## Crystals of space group P-4m2: search for a crystal with the required volume per atom

The objective was a volume per atom of 10.42 Å³, within 0.60 Å³, from one of 11 crystals of space group P-4m2. Candidates were calculated one after another in VASP with PBE.

The table below gives the known mean atomic mass for every candidate.

\begin{tabular}{lr}
\hline
candidate & mean atomic mass (u) \\
\hline
Na2InCuP2 & 47.7 \\
FeCo4Ni3 & 58.5 \\
ScZnAlC2 & 32.3 \\
GaBAs2 & 57.6 \\
AlGaIn2P4 & 56.3 \\
CrMo5Si2 & 73.5 \\
ZrSiO4 & 30.6 \\
GaInAs2 & 83.6 \\
Li4Cu2GeSb & 43.7 \\
Ca2Sn3Pb3 & 132.2 \\
YGaP2 & 55.1 \\
\hline
\end{tabular}

Previous results for crystals of space group P-4m2 had shown that a higher mean atomic mass was mostly accompanied by a larger volume per atom, and the next pick was based on this. A first calculation for AlGaIn2P4 returned 23.48 Å³. To bring the value down, a lower mean atomic mass was needed. ScZnAlC2, at 32.3 u, was calculated and returned 13.61 Å³. With the result too high, the search moved to a lower mean atomic mass: ZrSiO4 (30.6 u), which gave 10.57 Å³. This crystal satisfied the criterion, and the search was closed.